## Determination of the biaxial strain in the (001) plane required for a given volume per atom of Ba2ZrTiO6 (P4/mmm)

The question is at which biaxial strain in the (001) plane the volume per atom of Ba2ZrTiO6 (P4/mmm) reaches 13.723 Å³, within 0.030 Å³. It is answered by calculations with PBE in GPAW 26.7.0. At settings other than -2.25, -1.5, -0.75 and 0 %, no runs could be done.

The search begins at -0.75 %, where the result is 13.917 Å³. The current result is too high, and stretching a crystal usually gives it more volume. This fixes the side on which the next setting is chosen. At -2.25 % the calculation gives 13.639 Å³. A linear estimate from the last two results places the target near -1.80 %. The run is made at -1.5 %, the closest available setting, and yields 13.777 Å³. The search ends without a setting that satisfies the tolerance. The results for -2.25 % and -1.5 %, which are neighbours in the available range, enclose the target of 13.723 Å³. The closer one belongs to -1.5 % and equals 13.777 Å³. The linear estimate for the target is -1.79 %.